The aim is to find, among 11 germanium-doped crystals, one with a substitution energy of 3.8 eV, to within 0.1 eV. The substitution energy is calculated with SevenNet-0 in SevenNet, one candidate at a time. For each candidate, the distance to the site's neighbours from earlier calculations is as follows.

```
candidate,crystal structure,defect,mean distance to neighbours (Å)
HfTi3Si8,C222,"Ge-doped, cell of 36 atoms",2.7337
Al,fcc,"Ge-doped, cell of 36 atoms",2.8803
Al2Ru,P4/mmm,"Ge-doped, cell of 24 atoms",2.8196
AlInO3,R3c,"Ge-doped, cell of 40 atoms",1.9832
HfTiW2Si4,Pm,"Ge-doped, cell of 32 atoms",2.6828
AlNi4As3,P-6m2,"Ge-doped, cell of 32 atoms",2.4031
CsPH2O4,P2_1/m,"Ge-doped, cell of 32 atoms",1.7703
ZrHfSi2O8,I-4m2,"Ge-doped, cell of 36 atoms",1.7422
BAs,–,"Ge-doped, sheet, cell of 32 atoms",2.5274
Li2Mg3As2S,P4/mmm,"Ge-doped, cell of 32 atoms",2.7832
Al2AsP,P-4m2,"Ge-doped, cell of 32 atoms",2.4668
```

Earlier results for germanium-doped crystals show that those with a larger distance to the site's neighbours mostly have a lower substitution energy, which guides the choice.

A first calculation, for Ge-doped Li2Mg3As2S, gives 1.0 eV.

As the value is below the target, Ge-doped AlInO3 is chosen next for its smaller distance to the site's neighbours of 1.9832 Å. It yields 0.6 eV.

The result for Ge-doped AlInO3 moved away from the target, against the rule of thumb, so the distance to the site's neighbours is not all that counts. The search continues. As the value is below the target, Ge-doped ZrHfSi2O8 is chosen next for its smaller distance to the site's neighbours of 1.7422 Å. It yields 3.8 eV.

Ge-doped ZrHfSi2O8 meets the target with 3.8 eV, after three runs.